Here the goal is a minimum optical phonon frequency of 95 cm⁻¹ for LiCrRu2 (Heusler), to within 1 cm⁻¹, by adjusting the biaxial strain in the (001) plane. I did the calculations with PBE in VASP. Keep in mind that I can only compute at -1, -0.5, 0, +0.5 and +1 %.

I started at 0 % and got 101 cm⁻¹. The value is above the target, and with a single point I can't tell the direction, so I tried +0.5 % next, which gives 97 cm⁻¹. That moves toward the target but falls short, so I pushed on to +1 %. The result is 94 cm⁻¹. That meets the target within the tolerance, after three runs. An interpolation between the runs puts the exact value of 95 cm⁻¹ at about +0.833 %.